**Which strain along [001] under uniaxial stress gives YInSi2O7 (C2) the wanted effective hole mass**

The question for YInSi2O7 (C2) is which strain along [001] under uniaxial stress gives an effective hole mass of 2.377 mₑ within 0.010 mₑ. Runs with PBE in VASP 6.6.1 settle it. The available runs cover -3, -2, -1 and 0 % and no other settings.

At 0 %, the first result is 2.529 mₑ. Run one was made at the edge of the available settings. Its value was too high, which leaves settings on one side only. Setting -1 % comes next and gives 2.422 mₑ.

The change was in the right direction but too small. The next run, at -2 %, yields 2.381 mₑ. The result is close enough to 2.377 mₑ, and no further runs are needed.